At which pressure does the change in volume per atom of AlN (wurtzite) come to -2.87 %, within 0.20 %? This is answered with PBE in Quantum ESPRESSO. Values can be obtained at 3, 6, 9 and 12 GPa, but not in between.

The search starts at 12 GPa. This gives -5.42 %.

The opening run used the extreme setting at one end. Its result was too low. So the search moves inward to 6 GPa. This gives -2.89 %. With this, the target is reached. Two runs were needed in total.